Adjusting the mean nearest-neighbour distance of Mn2P (I4/mcm) by varying the shear strain between [001] and [110]

The question is at which shear strain between [001] and [110] the mean nearest-neighbour distance of Mn2P (I4/mcm) reaches 2.264 Å, within 0.001 Å. Calculations with r2SCAN in the unnamed code provide the answer. Only the settings 0, +1.2, +2.4 and +3.6 % can be examined, as the runs are restricted to these values.

Starting at +3.6 %, the calculation gives 2.240 Å. With the first run placed at one end of the range of settings and its result too low, the remaining candidates all lay on one side, and the following run, at +1.2 %, gave 2.256 Å. The straight line connecting the two latest results crosses the target at about 0.0 %, and the nearest available choice, 0 %, gives 2.264 Å. This lies within the tolerance, and the search ended there.